# Locating the pressure that yields a desired lattice parameter c for Al2Ga6Te3Se3S2 (Pm)

Using GPAW with r2SCAN+D3(BJ), we search for the pressure that brings the lattice parameter c of Al2Ga6Te3Se3S2 (Pm) to 15.3504 Å within 0.0600 Å. No setting other than 0, 1.5, 3, 4.5 and 6 GPa can be sampled.

The search begins at 0 GPa, with a result of 16.3725 Å. The value obtained so far is too high. It is known that pressure usually shortens the lattice parameters, so the search moves to 1.5 GPa and obtains 15.8906 Å. Drawing a straight line through the last two results points to about 3.2 GPa. The run at 3 GPa, closest to this, gives 15.5976 Å. The last two results, joined by a straight line, meet the target at roughly 4.3 GPa. At 4.5 GPa, the nearest setting, the calculation yields 15.3851 Å. The result is close enough to the target of 15.3504 Å, so no further runs are needed.